# Determination of the pressure that yields a prescribed volume per atom in GeSe (rock salt)

The pressure at which the volume per atom of GeSe (rock salt) reaches 21.97 Å³, within 0.03 Å³, is sought here by calculations with r2SCAN in VASP. The settings considered here are restricted to 0, 0.5, 1 and 2 GPa.

A first calculation at 0 GPa gives 22.14 Å³. It is known that pressure lowers the volume per atom. With the current value too high, the calculation was therefore repeated at 1 GPa, which yielded 21.80 Å³.

A straight line through the last two runs reaches the target at about 0.50 GPa. The nearest available setting, 0.5 GPa, gives 21.97 Å³. The target is thus reached within the tolerance, and the search was completed after three runs.